# Search among crystals of three elements for a crystal with a given density

Using VASP with r2SCAN, I determine which of 13 crystals of three elements has a density of 5.84 g/cm³, to within 0.20 g/cm³, by calculating one candidate after another. For every candidate I already have the mean atomic mass:

| candidate | structure | mean atomic mass (u) |
|---|---|---|
| CuSbTe2 | R3m | 110.13 |
| Y3PbC | Pm-3m | 97.19 |
| Al6CoCu | P-6m2 | 35.55 |
| In2CdS4 | I-42m | 67.18 |
| CaMg3Te8 | R-3 | 94.48 |
| Ta2NbN3 | Imm2 | 82.80 |
| RuMoN2 | R-3m | 56.26 |
| LiInO | P4/mmm | 45.92 |
| Si5GeC4 | I-4m2 | 26.11 |
| In7As2P5 | C2 | 79.18 |
| Pb3SbN | Pm-3m | 151.47 |
| GeSnSe2 | Cmc2_1 | 87.32 |
| GaInO3 | P6_3/mmc | 46.51 |

For crystals of three elements, earlier results show the mean atomic mass and the density mostly rising together: a higher mean atomic mass, a higher density. I choose the candidates with this in mind.

1. I begin with Pb3SbN and obtain a density of 9.59 g/cm³.
2. Too high. The next candidate has a lower mean atomic mass: CaMg3Te8 (94.48 u). The result is 5.04 g/cm³.
3. From a straight line through the previous two points, I expect the target at a mean atomic mass of roughly 104.50 u. I calculate CuSbTe2 (110.13 u), the nearest one left, and obtain 5.78 g/cm³.

This is the crystal sought. The search is complete.